# Mean nearest-neighbour distance of ZrTe (WC type) as a function of biaxial strain in the (0001) plane

For ZrTe (WC type), which biaxial strain in the (0001) plane gives a mean nearest-neighbour distance of 2.9238 Å? Within 0.0008 Å is close enough. Calculations with PBE in GPAW will tell. Bear in mind that the runs are limited to -0.75, 0, +0.75 and +1.5 %.

We start at 0 %. The result is 2.9223 Å. The result so far is too low. Physics gives a guide here: stretching a crystal usually moves its atoms apart. Following it, we choose +0.75 % and obtain 2.9262 Å. No setting meets the target. The settings 0 % and +0.75 % are neighbours, and 2.9238 Å falls between their results. Both miss the tolerance. The nearer is 0 %, with 2.9223 Å. Linear interpolation puts the target at roughly +0.29 %.